Among 11 crystals that contain oxygen, one with a band gap of 1.19 eV, within 0.20 eV, is wanted. Calculations with HSE06@PBE in GPAW treat one candidate at a time. The structures used here come from an earlier relaxation with PBEsol. We know the mean atomic mass of all candidates beforehand. It is given in the table.

| candidate | structure | mean atomic mass (u) |
|---|---|---|
| Hf2SiSnO8 | I-4m2 | 52.65 |
| CO2 | P4_32_12 | 14.67 |
| Ba3SrSn4O12 | Pmm2 | 58.32 |
| ZnGeO3 | C2/m | 37.20 |
| Zn2GaAgO4 | P2/m | 46.54 |
| Sr2HfPbO6 | I4/m | 65.69 |
| CsO | P-62m | 74.45 |
| SiGeAs2O | Cc | 53.31 |
| Li2Ta2SiGeO10 | C2 | 39.78 |
| LaP3O8 | Cm | 29.99 |
| Cs4AgAu3O4 | Fmm2 | 107.87 |

Among crystals that contain oxygen, a higher mean atomic mass has in earlier results mostly gone together with a smaller band gap. The search draws on this tendency. We begin with Zn2GaAgO4, which gives 1.91 eV. Too high a result points to a crystal with a higher mean atomic mass. The choice is SiGeAs2O, with 53.31 u. It yields 1.31 eV. With this result the target is met within the tolerance. This crystal is the answer, and the search took two runs.